# Locating a crystal of required surface energy among films with (0001) faces

Among 10 films with (0001) faces we look for a crystal whose surface energy is 1.641 J/m² to within 0.070 J/m². Each candidate is calculated separately with PET-OMAD-S, using UPET 0.3.1.

The mean nearest-neighbour distance of each candidate is known from earlier calculations and is listed below.

```
candidate     crystal structure    film  mean nearest-neighbour distance (Å)
GaCu3(0001)            P6_3/mmc   8.5 Å                                 2.55
SiO2(0001)               P3_221   9.1 Å                                 1.59
GaInO3(0001)                R-3  18.8 Å                                 1.99
GeO2(0001)               P3_121   5.6 Å                                 1.70
In2Se3(0001)               R-3c   9.4 Å                                 2.71
GaP(0001)                  R-3m  12.9 Å                                 2.31
VSi2(0001)               P6_222   4.2 Å                                 2.42
Mg3Cd(0001)            P6_3/mmc  12.7 Å                                 3.07
Zr3Al(0001)            P6_3/mmc  10.0 Å                                 2.96
Rh3W(0001)             P6_3/mmc   4.4 Å                                 2.50
```

For films with (0001) faces, earlier results suggest that a larger mean nearest-neighbour distance usually comes with a lower surface energy, so the choice follows that trend. For In2Se3(0001), chosen first, the result is 0.021 J/m². This is too low, so a crystal with a smaller mean nearest-neighbour distance is taken next: SiO2(0001), with 1.59 Å. It gives 2.343 J/m². A linear estimate places the target near a mean nearest-neighbour distance of 1.93 Å. The next candidate is GaInO3(0001) (1.99 Å), the closest of those remaining, with a result of 1.159 J/m². A straight line through the last two results puts the target at a mean nearest-neighbour distance of about 1.83 Å. Of the remaining candidates, GeO2(0001) comes nearest (1.70 Å) and gives 1.709 J/m². The search ends here after four runs: this crystal meets the target.